The question here is at which pressure the lattice parameter a of PbTe (rock salt) reaches 6.3495 Å, within 0.0030 Å. Calculations with LDA in SIESTA 5.4.2 are used to answer it. Only the settings 0, 0.5, 1 and 1.5 GPa were available for the runs.

At 0 GPa, the first run yields 6.4094 Å. It is known that pressure usually shortens the lattice parameters. With the present value too high, the next run therefore uses 0.5 GPa, which yields 6.3884 Å. Drawing a straight line through the last two results puts the target at about 1.43 GPa, so the next run is at 1.5 GPa, the nearest setting available. It gives 6.3492 Å. Here the tolerance is met, and the search stops after three runs in total.